For LiGaC (half-Heusler), which share of Ga replaced by Al brings the lattice parameter a to 4.9381 Å? We accept a result within 0.0030 Å. Calculations are done with r2SCAN+D3(BJ), using GPAW. The available settings are 0, 25, 50, 75 and 100 %. No other values can be run.

The first run is at 75 %. It gives 4.9062 Å. The result lies below the target. To see which way to move, we run at 50 %. The value there is 4.9229 Å.

A straight line through the last two runs reaches the target at about 27 %. The nearest available setting is 25 %. It gives 4.9392 Å. This meets the target of 4.9381 Å. The search took three runs.